Question: at which pressure does H5C5N3O (P-1) reach a minimum optical phonon frequency of 66.6 cm⁻¹, to within 0.7 cm⁻¹? The answer comes from r2SCAN+D3(BJ) calculations run in the unnamed plane-wave code. Keep in mind that results exist only at 0, 2, 4, 6 and 8 GPa.

The search begins at 4 GPa, with a result of 63.4 cm⁻¹.

The target is higher than that, but one point isn't enough to know which way to go. A run at 8 GPa gives 69.2 cm⁻¹.

The last two points, joined by a straight line, hit the target at about 6.2 GPa. At 6 GPa, the nearest setting on offer, the result is 66.7 cm⁻¹.

This is close enough to the target of 66.6 cm⁻¹, and the search ends after three runs.